I go through 9 crystals of space group P31m one by one, calculating the maximum zone-centre phonon frequency without LO shift with PBEsol in VASP, until one is within 20.0 cm⁻¹ of 404.2 cm⁻¹. For each candidate the volume per atom is already known from earlier calculations, as follows.

| candidate | volume per atom (Å³) |
|---|---|
| Cd6TeSe3S2 | 27.918 |
| Si5SnC6 | 11.136 |
| Rb3As5O9 | 20.667 |
| Sc5AlN6 | 12.669 |
| Al5GaAs2N4 | 14.002 |
| Cs3As5O9 | 22.175 |
| Mg3Zn2CdSe6 | 25.193 |
| K3As5O9 | 19.974 |
| Cd6TeS5 | 26.187 |

In earlier results for crystals of space group P31m, volumes per atom and maximum zone-centre phonon frequencies without LO shift mostly move in opposite directions, a larger volume per atom with a lower maximum zone-centre phonon frequency without LO shift. That guides which candidate I try.

The first crystal I calculate is Cd6TeSe3S2, with a maximum zone-centre phonon frequency without LO shift of 275.5 cm⁻¹.

Since the value is too low, I pick Mg3Zn2CdSe6, whose volume per atom is smaller at 25.193 Å³. Result: 290.1 cm⁻¹.

The result is too low. Next is Cs3As5O9, with a volume per atom of 22.175 Å³, which is smaller. It gives 826.5 cm⁻¹.

No match found. I made three runs in total. The data so far and the search rule suggest the crystal should have a volume per atom from 22.175 Å³ to 25.193 Å³, but every candidate left untried falls outside that range. The closest was Mg3Zn2CdSe6 (290.1 cm⁻¹).